This section determines the biaxial strain in the (100) plane required for YTaO4 (P2/c) to reach a strain normal to the plane of -0.37 % within 0.07 %. All runs were performed in SIESTA at the AM05 level. Runs can be carried out at -1, -0.5, +0.5 and +1 % and at no other settings.

The first run, at -1 %, gave 0.67 %.

It is known that a crystal that is stretched in a plane usually gets thinner across it. Because the current value is too high, -0.5 % was chosen next, and it yielded 0.33 %.

From a straight line through the last two points, the target is expected at approximately +0.53 %, so the nearest available setting, +0.5 %, was used next, giving -0.34 %.

This is within the tolerance of the target, and the search was ended after three runs.